# Locating a desired minimum direct gap among crystals that contain molybdenum

Among 14 crystals that contain molybdenum, we searched for one with a minimum direct gap of 1.80 eV, within 0.02 eV, calculating the minimum direct gap with PBE in PySCF for one candidate at a time. The crystal structures had been relaxed with PBE+D3(BJ) before these calculations.

The following table contains the mean atomic mass of all candidates, which was known in advance.

```
candidate    structure  mean atomic mass (u)
WMoSe4           P-6m2                 99.28
Mo4Se7S             Pm                 80.72
WMo3Se4S4           Pm                 76.32
MoSe2              R3m                 84.63
MoSe2         P6_3/mmc                 84.63
MoSeS              R3m                 68.99
MoS2               R3m                 53.36
Mo2Se3S           P2/m                 76.81
Mo4Te2Se3S3       P3m1                 81.01
WMoS4             Pmma                 68.01
WMoSe4            Pmma                 99.28
W3MoS8           P-6m2                 75.33
WMoS4               Pm                 68.01
WMoSe3S             Cm                 91.46
```

Previous results on crystals that contain molybdenum showed the mean atomic mass and the minimum direct gap mostly moving in opposite directions, those with a higher mean atomic mass having a smaller minimum direct gap. This guided the search.

1. The first candidate was WMoSe3S, with a calculated minimum direct gap of 1.29 eV.
2. The result fell short of the target, so a candidate with a lower mean atomic mass was calculated next. For MoSeS, with 68.99 u, the result was 1.66 eV.
3. Since the value fell short of the target, the next candidate was chosen with a lower mean atomic mass. The calculation for WMoS4 (Pmma) (68.01 u) yielded 1.45 eV.
4. With WMoS4 (Pmma), the result moved in the wrong direction, which indicated that the mean atomic mass was not all that counted. Further candidates were calculated. Since the value fell short of the target, the next candidate was chosen with a lower mean atomic mass. The calculation for MoS2 (53.36 u) yielded 1.80 eV.

The result met the target of 1.80 eV within the tolerance, and this crystal was taken as the one sought.